For MgZnO2 (R-3m), we search for the strain along [1-100] under uniaxial stress that gives a density of 5.463 g/cm³ within 0.004 g/cm³. The runs use LDA in SIESTA. Calculations are available only at -1.6, -0.8, 0, +0.8 and +1.6 %.

A first run at 0 % yields 5.484 g/cm³.

The value so far is too high. Since stretching a crystal usually lowers its density, the next run uses +0.8 %. It gives 5.462 g/cm³. It matches the target of 5.463 g/cm³ within the tolerance. No further runs are needed.